## Finding a crystal with a given volume per atom among crystals of space group P4/mmm that contain chlorine

The question is this. Which of 12 crystals of space group P4/mmm that contain chlorine has a volume per atom of 28.09 Å³, within 0.40 Å³? The volume per atom is calculated for one candidate at a time, with PBE in VASP 6.6.1. We already know the mean atomic mass of all candidates. It is listed below.

| candidate | mean atomic mass (u) |
|---|---|
| WTe3Cl2 | 106.26 |
| RuBrCl4 | 53.80 |
| Ga2PtCl4 | 68.05 |
| SrCdCl4 | 56.97 |
| ScPtCl4 | 63.64 |
| ErCl | 101.35 |
| LaTlCl4 | 80.85 |
| CsCdCl2 | 79.06 |
| Li2LuSe2Cl | 63.71 |
| Li2ICl | 44.06 |
| TiCl2F | 34.44 |
| NbCl | 64.18 |

The choice is guided by a trend. For crystals of space group P4/mmm that contain chlorine, those with a higher mean atomic mass mostly show a larger volume per atom. The starting candidate is RuBrCl4. The value obtained is 26.96 Å³. This is too low. The next candidate should have a higher mean atomic mass. We take SrCdCl4, with a mean atomic mass of 56.97 u. It gives 26.50 Å³. This result for SrCdCl4 runs against the rule of thumb. Other factors besides the mean atomic mass play a part. The search proceeds. To bring the value up, we picked ScPtCl4, with a higher mean atomic mass of 63.64 u, and obtained 21.36 Å³. Contrary to the guide, ScPtCl4 took us further from the target. Evidently the mean atomic mass does not decide everything. We go on. LaTlCl4 follows, as its mean atomic mass of 80.85 u is higher and the last result was too low. The result is 30.75 Å³. A linear estimate from the last two results points to a mean atomic mass near 75.97 u. The closest candidate left is CsCdCl2, with 79.06 u. Its value is 30.65 Å³. This is too high. The next candidate should have a lower mean atomic mass. We take Ga2PtCl4, with a mean atomic mass of 68.05 u. It gives 27.95 Å³. The result matches the target of 28.09 Å³. This crystal is the one sought.